Thickness of a film with (10-10) faces needed to reach a target electron affinity in BN (wurtzite)

For BN (wurtzite), the question is which thickness of a film with (10-10) faces gives an electron affinity of 1.206 eV, within 0.030 eV. Calculations with PBE, run in ABINIT, are used to answer it. For this question, results exist at 4.4, 6.6, 8.9 and 11.1 Å only.

The first run, at 6.6 Å, gives 1.301 eV.
Too high so far. A second point is needed to see the direction, and the run at 4.4 Å gives 1.216 eV.
This is within the tolerance, so the search ends here.